Target: a transverse strain of 0.16 % for In2Co (Fddd), within 0.03 %. Parameter: strain along [001] under uniaxial stress. Method: MACE-MPA-0 in MACE 0.3.16. Permitted settings for the runs: -1.5, -0.75, +0.75 and +1.5 %.

The search starts at +0.75 %, with a result of -0.16 %. So far the value is too low. It is known that a crystal that is stretched in one direction usually shrinks across it. The next setting is therefore -0.75 %, which gives 0.17 %.

This is within the tolerance, and the search ends. For exactly 0.16 %, interpolation between the runs gives a setting of about -0.705 %.